### Which biaxial strain in the (100) plane gives Al3InSb4 (Pmm2) the wanted minimum direct gap

Goal: a minimum direct gap of 0.783 eV for Al3InSb4 (Pmm2), within 0.002 eV, by choice of biaxial strain in the (100) plane. The runs are done with PW91 in FLEUR. All structures had been relaxed beforehand with PBE. The calculations can be set up for the following settings and no others: -2.25, -1.5, -0.75 and 0 %.

The search begins at 0 %, with a result of 0.688 eV. The first result, taken at an end of the range, was too low. This leaves only one direction open. Running with -0.75 % gives 0.756 eV. The direction was right, the step too short. Going further to -1.5 % gives 0.777 eV. Still on the same side of the target, we go on to -2.25 %. This gives 0.783 eV. The deviation from the target of 0.783 eV is within the tolerance, so no further runs are needed.